## Screening films that contain oxygen for a chosen work function

Here the question was which of 12 films that contain oxygen reaches a work function of 5.8 eV, to within 0.2 eV. The candidates were done one after another with r2SCAN in the unnamed plane-wave code.

Previous calculations provide the mean nearest-neighbour distance of all candidates, as follows:

<table>
<tr><th>candidate</th><th>crystal structure</th><th>film</th><th>mean nearest-neighbour distance (Å)</th></tr>
<tr><td>CoPdO2(10-10)</td><td>R-3m</td><td>5.0 Å</td><td>1.86</td></tr>
<tr><td>HfWO4(010)</td><td>Pmn2_1</td><td>9.8 Å</td><td>1.96</td></tr>
<tr><td>MoGeO2(11-20)</td><td>R-3m</td><td>4.2 Å</td><td>2.05</td></tr>
<tr><td>Ti3S2O(10-10)</td><td>–</td><td>8 Å, O at the surface</td><td>2.29</td></tr>
<tr><td>BaRu2O6(11-20)</td><td>P-31m</td><td>10.6 Å</td><td>1.95</td></tr>
<tr><td>ScWO4(010)</td><td>Cmmm</td><td>3.5 Å</td><td>1.97</td></tr>
<tr><td>Sr2CuO3(001)</td><td>Immm</td><td>6.3 Å</td><td>2.14</td></tr>
<tr><td>HfVO4(010)</td><td>Cmmm</td><td>13.2 Å</td><td>1.92</td></tr>
<tr><td>CuO(101)</td><td>P4_2/mmc</td><td>12.8 Å</td><td>1.88</td></tr>
<tr><td>Ba2IrO4(001)</td><td>I4/mmm</td><td>19.6 Å</td><td>2.22</td></tr>
<tr><td>Ti2O(10-11)</td><td>–</td><td>11 Å, Ti at the surface</td><td>2.09</td></tr>
<tr><td>TiIrO4(100)</td><td>Cmmm</td><td>9.6 Å</td><td>1.92</td></tr>
</table>

The choice is guided by earlier results for films that contain oxygen: in those, a larger mean nearest-neighbour distance mostly came with a smaller work function. I started with HfWO4(010), which gives 5.1 eV. Since the value falls short, the next candidate is CuO(101), whose mean nearest-neighbour distance of 1.88 Å is smaller. The result is 5.4 eV. The result is below the target. I therefore moved to a crystal with a smaller mean nearest-neighbour distance, namely CoPdO2(10-10) (1.86 Å), which gives 5.8 eV. This crystal is the answer, since its result is within the tolerance of the target.